**Screening crystals of space group Cm by longitudinal speed of sound**

Among 9 crystals of space group Cm, we seek one whose longitudinal speed of sound is 3.96 km/s, to within 0.06 km/s. Runs in LAMMPS with Stillinger-Weber give the longitudinal speed of sound candidate by candidate.

The mean nearest-neighbour distance of each candidate is known from earlier calculations and appears below.

| candidate | mean nearest-neighbour distance (Å) |
|---|---|
| Cd4TeSeS2 | 2.5802 |
| ZnCd4Se3S2 | 2.5013 |
| Zn4TeSeS2 | 2.4127 |
| Zn4Cd2Te3S3 | 2.4743 |
| Hg4TeSeS2 | 2.5806 |
| Hg5Se2S3 | 2.5553 |
| Hg4Te3Se | 2.7175 |
| ZnCd4Se4S | 2.5312 |
| Cd6TeSe4S | 2.6034 |

Earlier results for crystals of space group Cm show a trend: as the mean nearest-neighbour distance grows, the longitudinal speed of sound mostly falls. This trend steers the choice of the next candidate.

The candidate Hg4TeSeS2 goes first and gives 3.18 km/s.

The value is too low. Next comes ZnCd4Se3S2, with a smaller mean nearest-neighbour distance of 2.5013 Å, and it gives 4.49 km/s.

The linear estimate from the last two results is a mean nearest-neighbour distance of about 2.5334 Å. The nearest remaining candidate is ZnCd4Se4S, at 2.5312 Å, which gives 4.32 km/s.

The result exceeds the target. We move to a larger mean nearest-neighbour distance and pick Cd4TeSeS2 (2.5802 Å), which gives 4.20 km/s.

No candidate is left to try in the range that matters. The rule guiding the search, together with the results so far, puts the mean nearest-neighbour distance of the wanted crystal between 2.5802 Å and 2.5806 Å. The closest value so far is 4.20 km/s, for Cd4TeSeS2. The search ends here.